Here we look for a pressure that brings the lattice parameter a of CsCl (CsCl type) to 3.98 Å. The tolerance is 0.01 Å. The runs use r2SCAN in GPAW. Pick from 0, 1.5, 3, 4.5 and 6 GPa. Those are the only settings we can run.

The first run, at 1.5 GPa, gives 4.04 Å.
The last value was too high. Since pressure usually shortens the lattice parameters, the right move is toward 4.5 GPa. The result there is 3.92 Å.
A straight line through the last two runs reaches the target at about 3.0 GPa. The nearest available setting is 3 GPa. It gives 3.97 Å.
The run at 3 GPa gives 3.97 Å, which meets the target. The search took three runs.